The question: at which shear strain between [11-20] and [1-100] does the band gap of CdCN2 (R-3m) reach 2.225 eV, within 0.005 eV? We answer it with PBEsol calculations in VASP 6.6.1. The available settings are 0, +1.2, +2.4 and +3.6 %. No other values can be run.

Starting at 0 % gives 2.268 eV. The first run used the setting at one end of the range, and its value came out too high. Only settings on one side remain, so +2.4 % is next. It gives 2.214 eV. The target lies between the results at 0 % and +2.4 %. So the next run is at +1.2 %, between the two. It gives 2.241 eV. The search ends without a match. The target of 2.225 eV falls between the results for +1.2 % and +2.4 %. These are neighbouring settings, but both miss the tolerance. We report +2.4 %, which gives 2.214 eV. Linear interpolation puts the target near +1.9 %.